For In2Ge2O7 (C2/m), the pressure is varied until the lattice parameter a comes to 6.6685 Å within 0.0050 Å. Runs use SevenNet 0.13.0 with SevenNet-l3i5. Calculations can be run at 0, 2.5, 5, 7.5 and 10 GPa and at no other settings.

A first run at 0 GPa yields 6.7690 Å. So far the value is too high. Given that pressure usually shortens the lattice parameters, 5 GPa is run next and produces 6.7078 Å. The last two runs give a linear estimate of about 8.2 GPa, so the next run is at 7.5 GPa, the nearest available setting. It gives 6.6842 Å. The linear estimate from the last two runs is about 9.2 GPa. The next run uses the nearest available setting, 10 GPa, and gives 6.6653 Å. This is within the tolerance, so the search ends.